Strain along [001] under uniaxial stress as a means of setting the density of Zr3HfO8 (P-4m2)

The question taken up next concerns Zr3HfO8 (P-4m2): which strain along [001] under uniaxial stress gives it a density of 7.06 g/cm³, to within 0.01 g/cm³? It is settled by calculations with PBE in VASP. Calculations are available at -3, -2, -1 and 0 % and at no other settings.

Starting at -2 % gives a value of 7.11 g/cm³.

With the current result too high, the next step follows from the fact that stretching a crystal usually lowers its density. That step is -1 %, and its value is 7.06 g/cm³.

The target of 7.06 g/cm³ is thereby met within the tolerance, after two runs in all.